The question here is which of 11 crystals of three elements has a density of 6.6 g/cm³, within 0.2 g/cm³. We calculate the density one candidate at a time, with PET-OMat-S+D3(BJ) in UPET 0.3.1. We already have the mean atomic mass of all candidates. Here it is:

| candidate | structure | mean atomic mass (u) |
|---|---|---|
| W2SeS3 | P2/m | 90.47 |
| Al7GaAs8 | P-4m2 | 53.62 |
| Ge3Bi2O9 | P6_3/m | 55.70 |
| CsSnBr3 | cubic perovskite | 98.27 |
| Hg4Te3Se | P-43m | 158.02 |
| K2CuCl4 | P4/mmm | 40.51 |
| InPS4 | I-4 | 45.67 |
| La2Ti2O7 | Cmc2_1 | 44.14 |
| Y2Si2O7 | P2_1/c | 31.45 |
| Zr3HfO8 | Pmm2 | 48.35 |
| GaIn3N4 | P-43m | 58.78 |

Among crystals of three elements, a higher mean atomic mass has mostly gone with a higher density in earlier results, and the search uses this to choose candidates.

Our first calculation is for Ge3Bi2O9, with a result of 6.1 g/cm³. Below target. Going to a higher mean atomic mass, we calculate GaIn3N4 (58.78 u) and get 6.7 g/cm³. This is the crystal we were looking for, and the search ends here.